This entry searches 14 crystals that contain selenium for one whose longitudinal speed of sound is 2.630 km/s to within 0.070 km/s. Candidates are calculated one after another with r2SCAN+D3(BJ), using the unnamed code.

Earlier calculations give the volume per atom of each candidate, as listed in the table below.

| candidate | volume per atom (Å³) |
|---|---|
| Mg4Hg2Te3Se3 (P3m1) | 30.1 |
| Na7LiSe4 (P-43m) | 24.4 |
| Na3Li5Se4 (P-43m) | 20.6 |
| Zn2Hg2TeSe2S (R3m) | 26.2 |
| Zn3Hg3Te2Se3S (P31m) | 26.8 |
| ZrSe2 (Pca2_1) | 23.0 |
| TeSe (C2) | 30.4 |
| ZnHgTeSe (R3m) | 28.5 |
| TeSe5 (C2) | 28.3 |
| ZnHgSeS (R3m) | 23.8 |
| InAgSe2 (I-42d) | 27.6 |
| ScGaAu2Se4 (P-3m1) | 24.3 |
| ZrSe2 (I4_1/amd) | 26.2 |
| PdTeSe (P3m1) | 21.9 |

For crystals that contain selenium, earlier calculations indicate that where the volume per atom is larger, the longitudinal speed of sound is mostly lower. This trend steers the search.

The first candidate is ZrSe2 (I4_1/amd), with a calculated longitudinal speed of sound of 4.262 km/s.

The value is too high, which points to a larger volume per atom. The next choice, Mg4Hg2Te3Se3 at 30.1 Å³, yields 3.475 km/s.

That is too high, so a crystal with a larger volume per atom is chosen next: TeSe, whose volume per atom is 30.4 Å³. It gives 2.631 km/s.

The result lies within the allowed deviation from the target, and this crystal ends the search.